Using CP2K at the PBE level, we search for the biaxial strain in the (001) plane at which Ge2N2O (Cmc2_1) attains a mean nearest-neighbour distance of 1.8121 Å, to within 0.0006 Å. Runs are available exclusively at 0, +1, +2 and +3 %, and no intermediate settings were examined.

The first calculation, at 0 %, gives 1.8057 Å.

The result to date is too low. It is established that stretching a crystal usually moves its atoms apart, so the search continues with +2 %, for which a value of 1.8123 Å is obtained.

This value meets the target within the tolerance, and no further calculations are required.

The interpolated setting for exactly 1.8121 Å is approximately +1.94 %.